This search looks for the biaxial strain in the (010) plane that gives La5YO9 (Cm) a band gap of 3.74 eV, with a tolerance of 0.01 eV. All runs use WC in Quantum ESPRESSO. Structures used here come from an earlier relaxation with PBEsol. The available settings are limited to -3.6, -2.4, -1.2 and 0 %.

At 0 %, the first result is 3.77 eV.
The starting setting lay at the limit of the range, and its value exceeded the target. All remaining candidates lay on one side of it. -2.4 % was tried next and gave 3.69 eV.
By a straight line through the two latest values, the target lies at about -0.9 %. At -1.2 %, the nearest setting, the result is 3.74 eV.
The value is close enough to the target, so no further run is needed. The search took three runs.